Band gap across crystals that contain bismuth: searching for a target value

The question is which of 11 crystals that contain bismuth has a band gap of 0.64 eV, within 0.04 eV. The band gap is calculated with r2SCAN in VASP, one candidate at a time. The table below gives the known mean atomic mass of each candidate.

```json
[
  {"candidate": "NaBiTe2", "structure": "P4/mmm", "mean atomic mass (u)": 121.8},
  {"candidate": "K3Li3Bi2", "structure": "P-6m2", "mean atomic mass (u)": 69.5},
  {"candidate": "NaBiSO", "structure": "I4_1md", "mean atomic mass (u)": 70.0},
  {"candidate": "Ba4BiPO", "structure": "I4mm", "mean atomic mass (u)": 115.0},
  {"candidate": "Ba2BiPO6", "structure": "Fm-3m", "mean atomic mass (u)": 61.1},
  {"candidate": "PdBi", "structure": "Cmc2_1", "mean atomic mass (u)": 157.7},
  {"candidate": "GaInBi2", "structure": "R-3m", "mean atomic mass (u)": 150.6},
  {"candidate": "Ag3Bi2SbS6", "structure": "P-3m1", "mean atomic mass (u)": 88.0},
  {"candidate": "In2Ni2Bi", "structure": "P3m1", "mean atomic mass (u)": 111.2},
  {"candidate": "CuBiNF", "structure": "P3m1", "mean atomic mass (u)": 76.4},
  {"candidate": "Au3BiTe4", "structure": "C2/m", "mean atomic mass (u)": 163.8}
]
```

Among crystals that contain bismuth, a higher mean atomic mass has mostly gone together with a smaller band gap in earlier results, and we can use that to pick candidates.

Starting with GaInBi2, the result is 0.00 eV.

We are below the target, so I chose NaBiTe2, which has a lower mean atomic mass (121.8 u). The calculation gives 0.00 eV.

To bring the value up, the next candidate needs a lower mean atomic mass. That is Ag3Bi2SbS6, with 88.0 u, which gives 0.43 eV.

Fitting a straight line to the last two results gives a mean atomic mass of about 71.5 u. The remaining candidate closest to that is NaBiSO (70.0 u), and it comes out at 0.61 eV.

So this crystal is the one, found after four runs.